Using PET-OMat-S in UPET 0.3.1, we search for the biaxial strain in the (001) plane that gives Si3GeSn2N8 (C2) a mean nearest-neighbour distance of 1.8078 Å, within a tolerance of 0.0010 Å. Calculations can be done at -1.6, -0.8, 0, +0.8 and +1.6 % and at no other settings.

A first run at 0 % comes out at 1.8034 Å.

We are too low at the moment. Recall that stretching a crystal usually moves its atoms apart. Following that, we try +0.8 % next, which gives 1.8082 Å.

That is within the tolerance, so the search ends here after two runs.

An interpolation between the runs puts the exact 1.8078 Å at about +0.733 %.